# Selection among crystals of space group Pnnm by density

Which of 11 crystals of space group Pnnm has a density of 3.49 g/cm³, within 0.20 g/cm³, is determined by calculating the density of one candidate at a time with MACE-MPA-0+D3(BJ) in MACE.

The candidates and their known mean atomic mass are listed below.

<table>
<tr><th>candidate</th><th>mean atomic mass (u)</th></tr>
<tr><td>OsAs2</td><td>113.4</td></tr>
<tr><td>AlGaCu2O4</td><td>36.0</td></tr>
<tr><td>P2TeO8</td><td>28.9</td></tr>
<tr><td>CaLi4B2O6</td><td>14.3</td></tr>
<tr><td>La4Te3N2</td><td>107.4</td></tr>
<tr><td>La4N2O3</td><td>70.2</td></tr>
<tr><td>RuAs2</td><td>83.6</td></tr>
<tr><td>InSe</td><td>96.9</td></tr>
<tr><td>InS</td><td>73.4</td></tr>
<tr><td>Al2SiO5</td><td>20.3</td></tr>
<tr><td>AlInCu2O4</td><td>41.6</td></tr>
</table>

Earlier results for crystals of space group Pnnm show that those with a higher mean atomic mass mostly have a higher density. This guides the choice of candidates.

The first calculation, for Al2SiO5, gives 3.09 g/cm³.

This is below the target, so a crystal with a higher mean atomic mass is taken next: AlGaCu2O4, with a mean atomic mass of 36.0 u. It gives 5.63 g/cm³.

A straight line through the last two results places the target at a mean atomic mass of about 22.8 u. Of the remaining candidates, P2TeO8 comes closest, at 28.9 u, and gives 3.89 g/cm³.

The search ends without a match. Given the results so far and the rule that guided the search, the wanted crystal should have a mean atomic mass between 20.3 u and 28.9 u, yet none of the untried candidates falls in that interval. The closest result was that of P2TeO8, at 3.89 g/cm³.